Among 8 sheets that contain lead, the aim is to find one with an effective hole mass of 0.435 mₑ, within 0.070 mₑ, by calculating the effective hole mass with PBE in GPAW for one candidate after another.

Values of the band gap for all candidates are available from earlier calculations and appear below.

| candidate | band gap (eV) |
|---|---|
| Ge6SnPbSe5S3 | 1.05 |
| Ge5Pb3Se5S3 | 0.80 |
| PbCl2 | 3.04 |
| Pb4S3O | 0.89 |
| Pb2SO | 1.29 |
| Ge3PbSe4 | 1.18 |
| PbBr2 | 2.72 |
| Ge3Pb5Se8 | 1.17 |

For sheets that contain lead, earlier results indicate that the effective hole mass is mostly larger where the band gap is larger. The search uses this as a guide. To begin with, Ge3PbSe4 is calculated and yields 0.262 mₑ. With the result below the target, Pb2SO is chosen for its larger band gap of 1.29 eV. It gives 0.459 mₑ. The crystal thus meets the target within the tolerance, and the search ended.